**Screening crystals that contain selenium for a given mean nearest-neighbour distance**

The aim is to find which of 15 crystals that contain selenium has a mean nearest-neighbour distance of 2.5847 Å, to within 0.0200 Å. The mean nearest-neighbour distance is calculated for one candidate at a time with PBEsol in SIESTA.

The mean atomic mass is already known for every candidate and is listed below.

```
candidate    structure  mean atomic mass (u)
Cd6Te5Se          P2/m                115.95
MgHgSe2            R3m                 95.71
CaZnCdSe3         P3m1                 75.80
CdPb3Te2SeS         P1                137.53
Ag3AsSe4         I-42m                 89.30
Cd6Te2SeS3        P3m1                 92.07
MgHg4Te4Se         I-4                141.60
NaYSe2            R-3m                 67.46
CuPtSeO            R3m                 88.40
Ge2SnTe2Se       P-3m1                 99.69
Ba4Te3Se         Pm-3m                126.39
Zn2CdSe3          P3m1                 80.01
NaAuSe          P4/nmm                 99.64
CdCu2GeSe4       I-42m                 78.50
TaNbV2Se8         C2/m                 83.96
```

In earlier work on crystals that contain selenium, those with a higher mean atomic mass were mostly found to have a larger mean nearest-neighbour distance. Candidates are picked with this in mind.

The search starts with MgHg4Te4Se, which gives 2.7174 Å. This is too high, so a crystal with a lower mean atomic mass comes next: CdPb3Te2SeS, whose mean atomic mass is 137.53 u. It gives 3.0006 Å. Contrary to expectation, CdPb3Te2SeS takes the value further from the target, which shows that the mean atomic mass does not determine everything. The search goes on. With the value above the target, a candidate with a lower mean atomic mass is needed, and Cd6Te5Se (115.95 u) gives 2.9318 Å. With the value above the target, a candidate with a lower mean atomic mass is needed, and Cd6Te2SeS3 (92.07 u) gives 2.5764 Å. That matches the target of 2.5847 Å to within tolerance, so this crystal is the one sought, found after four runs.